Calculations with SIESTA at the PBE level are applied to 11 crystals of space group Cm that contain oxygen, one at a time, to find a crystal whose effective electron mass is 0.173 mₑ within 0.030 mₑ. Before these calculations, all structures were relaxed using PBEsol.

Earlier calculations provide the band gap for every candidate, as summarised below.

| candidate | band gap (eV) |
|---|---|
| LaScTa2O8 | 3.319 |
| AlGaIn2O6 | 1.744 |
| Sc2In4O9 | 1.865 |
| AlIn3O6 | 1.186 |
| Y2ZrHfO7 | 4.559 |
| Mg4CdO5 | 1.951 |
| AlGa3O6 | 2.688 |
| HfGe5N4O6 | 1.414 |
| Ti4SN4O | 1.826 |
| Sc2AlBiO6 | 1.801 |
| HfTi3O8 | 2.021 |

The choice of candidates was guided by earlier results for crystals of space group Cm that contain oxygen, in which a larger band gap is mostly accompanied by a larger effective electron mass.

The search starts with HfTi3O8, for which the calculation gives 0.765 mₑ. Because the last value is too high, AlIn3O6 is chosen next for its smaller band gap of 1.186 eV, yielding 0.193 mₑ. The crystal thus satisfies the requirement, and the search concluded after two runs.